Searching crystals that contain cadmium for a wanted formation energy

Here it is shown how one of 8 crystals that contain cadmium can be found with a formation energy within 0.03 eV/atom of -0.48 eV/atom. Each calculation is made with LDA in CP2K and covers a single candidate. The volume per atom of each candidate is known from earlier calculations and is listed in the following table.

```
candidate,volume per atom (Å³)
Cd6As3P (R-3m),24.4
Zn2Cd5S7 (R3m),22.7
MgCd2Hg2Te3S2 (Cm),29.3
CaCd (CsCl type),25.8
Cd4Se3S (Cm),26.7
CdZnS2 (P-4m2),21.4
Cd4Sb2Se (P-6m2),32.4
Cd6SeS5 (P3m1),24.9
```

Earlier results for crystals that contain cadmium show that those with a larger volume per atom mostly have a higher formation energy. This is used to guide the choice of the next candidate.

1. The first candidate is Zn2Cd5S7, for which a formation energy of -0.72 eV/atom is obtained.
2. The value is too low. The next candidate is therefore Cd6SeS5, whose volume per atom of 24.9 Å³ is larger, and -0.64 eV/atom is found for it.
3. By a linear estimate through the last two points, a volume per atom of about 29.3 Å³ would be needed. Of the candidates not yet calculated, MgCd2Hg2Te3S2 comes nearest, at 29.3 Å³, and its result is -0.47 eV/atom.

The crystal that was sought has thus been found.